Calculations with GFN1-xTB in tblite 0.8.0 are used to find at which biaxial strain in the (0001) plane the mean nearest-neighbour distance of Si7GeSn2 (R3m) comes to 2.4247 Å, within 0.0020 Å. Calculations can be done at -3, -1.5, 0, +1.5 and +3 % only.

We start at +3 %. The result is 2.4566 Å.

So far the value is too high. We know that stretching a crystal usually moves its atoms apart. The search therefore moves to +1.5 % and obtains 2.4472 Å.

From a straight line through the last two points, the target lies at about −2.1 %. The run at −1.5 % gives 2.4298 Å.

Drawing a straight line through the last two results gives about −2.4 %. At −3 %, the nearest setting, the result is 2.4184 Å.

−3 % and −1.5 % are neighbours, and the target of 2.4247 Å falls between their results. Neither is within the tolerance. No setting meets the target. The nearest result is 2.4298 Å, from −1.5 %. Linear interpolation puts the target at about −2.2 %.

The table below lists all runs in the order they were made.

```
strain (%),mean nearest-neighbour distance (Å)
3,2.4566
1.5,2.4472
-1.5,2.4298
-3,2.4184
```